This search asks which of 10 crystals of space group Cm that contain phosphorus reaches a formation energy of -0.3805 eV/atom, within 0.0100 eV/atom. The formation energy is computed for a single candidate at each step, with LDA in SIESTA. Here are the candidates together with their known mean atomic mass.

| candidate | mean atomic mass (u) |
|---|---|
| Al2Ga2InP5 | 46.31 |
| Ga2PN | 46.11 |
| AlIn5As2P4 | 72.90 |
| Al3Ga3SbAs3P2 | 58.22 |
| B2PN | 16.65 |
| Ga4SbAsP2 | 67.19 |
| AlGaIn4As3P3 | 72.81 |
| AlGa3P4 | 45.01 |
| Al2PN | 24.74 |
| In2PN | 68.66 |

We let earlier results for crystals of space group Cm that contain phosphorus guide the choice. In those, the ones with a higher mean atomic mass mostly have a higher formation energy.

For Ga4SbAsP2, the first candidate, we obtain -0.2761 eV/atom. Since the result is above the target, we pick a crystal with a lower mean atomic mass, namely Al3Ga3SbAs3P2 (58.22 u). It gives -0.3810 eV/atom. This crystal is the one we were looking for, and the search stops here.